We search 11 films with (0001) faces for one with an ionisation energy of 6.095 eV, allowing 0.100 eV either way. Each candidate is calculated on its own, with HSE06@PBE in GPAW 26.7.0. Keep in mind that the structures were first relaxed with PBE, and only then were the values calculated with another method.

Here is the band gap for each candidate, as found in earlier calculations:

```
candidate        crystal structure                     film  band gap (eV)
In2S3(0001)                   R-3c                    6.0 Å           2.13
SrCd2P2(0001)                P-3m1                    7.3 Å           1.41
In2Rh4S9(0001)                   –   8 Å, In at the surface           2.01
ZnSnO3(0001)                   R-3                    9.5 Å           3.58
Y2O3(0001)                    R-3c                   12.7 Å           3.71
MgO(0001)                        –  11 Å, Mg at the surface           4.88
Al2O3(0001)                   R-3c                    8.8 Å           6.34
Si3N4(0001)                 P6_3/m                    7.3 Å           3.27
Ge3N4(0001)                      –    8 Å, N at the surface           1.86
Ge15P2N18(0001)                  –    8 Å, P at the surface           2.09
Si15P2N18(0001)                  –    7 Å, P at the surface           2.76
```

We can use a trend seen in earlier results for films with (0001) faces. Those with a larger band gap mostly have a higher ionisation energy, which tells us where to look.

1. For Si15P2N18(0001), the first one we try, the ionisation energy is 6.696 eV.
2. To bring the value down, we go to a crystal with a smaller band gap: In2Rh4S9(0001), at 2.01 eV. This gives 6.060 eV.

So this is the crystal we were looking for, and the search stops here after two runs.